This section searches 9 crystals of space group P2_13 for a density of 7.54 g/cm³ ± 0.08 g/cm³. Calculations use MACE-MPA-0 in MACE 0.3.16, one candidate at a time. The candidates and their known mean atomic mass:

\begin{tabular}{lr}
\hline
candidate & mean atomic mass (u) \\
\hline
AlRu & 64 \\
PdSnSe & 101 \\
LiCrF3 & 23 \\
NiSi & 43 \\
RhSbSe & 101 \\
PtSiS & 85 \\
CrGe & 62 \\
RhSbS & 86 \\
WGe & 128 \\
\hline
\end{tabular}

Trend used for selection, valid for crystals of space group P2_13: a higher mean atomic mass usually goes with a higher density, according to earlier results.

LiCrF3 is calculated first. Result: 3.30 g/cm³. The result falls short of the target. The next choice, AlRu, has a higher mean atomic mass of 64 u and gives 7.63 g/cm³. Fitting a straight line to the last two points gives a mean atomic mass of about 63 u. CrGe, at 62 u, is the nearest match left. It yields 7.52 g/cm³. This crystal is the one that was looked for.